There are 10 crystals of space group Pnnm to choose from. We want a lattice parameter c of 3.098 Å, with a tolerance of 0.050 Å. SIESTA 5.4.2 computes one candidate at a time with WC.

The following table shows the mean atomic mass for each candidate. These values are known in advance.

```json
[
  {"candidate": "InS", "mean atomic mass (u)": 73.4},
  {"candidate": "CuAgSn2", "mean atomic mass (u)": 102.2},
  {"candidate": "CrB4", "mean atomic mass (u)": 19.0},
  {"candidate": "CuPdSn2", "mean atomic mass (u)": 101.8},
  {"candidate": "Zr2CN", "mean atomic mass (u)": 52.1},
  {"candidate": "FeHS2", "mean atomic mass (u)": 30.2},
  {"candidate": "NiCuSn2", "mean atomic mass (u)": 89.9},
  {"candidate": "CuAuSn2", "mean atomic mass (u)": 124.5},
  {"candidate": "WSb2", "mean atomic mass (u)": 142.5},
  {"candidate": "FeB4", "mean atomic mass (u)": 19.8}
]
```

We limit the rule to crystals of space group Pnnm. For these, earlier results show that a higher mean atomic mass mostly means a larger lattice parameter c. The next candidate is chosen accordingly.

The first candidate is NiCuSn2. Its lattice parameter c comes out as 4.011 Å. This is too high. So a crystal with a lower mean atomic mass comes next. That is FeB4, with a mean atomic mass of 19.8 u. It gives 3.008 Å. A linear estimate asks for a mean atomic mass of about 26.1 u. Of the remaining crystals, FeHS2 is nearest, with 30.2 u. This gives 3.428 Å. Final step: no candidate qualifies. The results so far call for a mean atomic mass between 19.8 u and 30.2 u. The search rule points to the same range. None of the candidates not yet tried lies there. Of all three runs, the closest result was 3.008 Å, for FeB4.